To locate the biaxial strain in the (0001) plane at which VInTe3 (P3m1) attains a mean nearest-neighbour distance of 2.7735 Å within 0.0010 Å, we performed PBE+D3(BJ) calculations in GPAW 26.7.0 at several settings. Runs are available at -2, -1, 0, +1 and +2 % and at no other setting.

At 0 %, the starting point of the search, the result is 2.7683 Å.

As the current result is too low and stretching a crystal usually moves its atoms apart, the search continues on the side this indicates, with +1 %. That run gives 2.7734 Å.

With this value inside the tolerance, the search is complete after two runs.